The question was which of 11 crystals that contain yttrium has a band gap of 1.947 eV, within 0.200 eV. The band gap was calculated with r2SCAN in GPAW, for one candidate at a time. Structural relaxation had been carried out beforehand with PBEsol. For each candidate, the mean atomic mass, which was known beforehand, is given in the following table.

| candidate | structure | mean atomic mass (u) |
|---|---|---|
| YScO3 | P3m1 | 36.37 |
| YTe | WC type | 108.25 |
| YFe2Si2 | I4/mmm | 51.35 |
| YTaSi2O8 | I-4 | 37.83 |
| YCu2Ge2 | I4/mmm | 72.25 |
| Y3CuTeSeS3 | P-6 | 70.33 |
| LaYO3 | P3m1 | 55.16 |
| YScTa2O8 | P2 | 51.98 |
| YRh | CsCl type | 95.91 |
| YGa2InN4 | P-42m | 49.90 |
| Y4AlGaN6 | R3 | 44.70 |

Among crystals that contain yttrium, earlier results indicate that the band gap is mostly smaller where the mean atomic mass is higher. This served as a guide in the search. For YScO3, the first candidate, the band gap came out as 4.168 eV. Too high a result was obtained, and the next candidate, LaYO3, was picked for its higher mean atomic mass of 55.16 u. Its result is 4.521 eV. Against the rule of thumb, LaYO3 took the result further from the target. Evidently the mean atomic mass is not the only thing that matters, and the search went on. To bring the result down, YRh was taken next, as its mean atomic mass of 95.91 u is higher. It gave 0.000 eV. A straight line through the last two results puts the target at a mean atomic mass of about 78.36 u. Of the candidates left, YCu2Ge2 comes nearest (72.25 u), and it gave 0.000 eV. To bring the result up, Y3CuTeSeS3 was taken next, as its mean atomic mass of 70.33 u is lower. It gave 1.839 eV. After five runs, Y3CuTeSeS3 was found to meet the target, with 1.839 eV.